This experiment determines, with PBEsol in VASP 6.6.1, the pressure at which Al2Ru (Fddd) has a transverse speed of sound within 0.020 km/s of 4.316 km/s. The available settings are limited to 0, 2, 4 and 8 GPa, and each run uses one of these.

First setting: 2 GPa. Result: 4.235 km/s. Below target, direction unknown. Second run at 0 GPa: 4.191 km/s. The last two runs, joined by a straight line, place the target at about 5.7 GPa. At 4 GPa, the nearest setting available, the result is 4.286 km/s. Not far enough yet. The next setting, 8 GPa, lies further in the same direction and returns 4.368 km/s. The search ends without a match. Settings 4 GPa and 8 GPa are adjacent, and their results bracket the target of 4.316 km/s, yet both fall outside the tolerance. The closest is 4 GPa, giving 4.286 km/s. Linear interpolation between them places the target at about 5.5 GPa.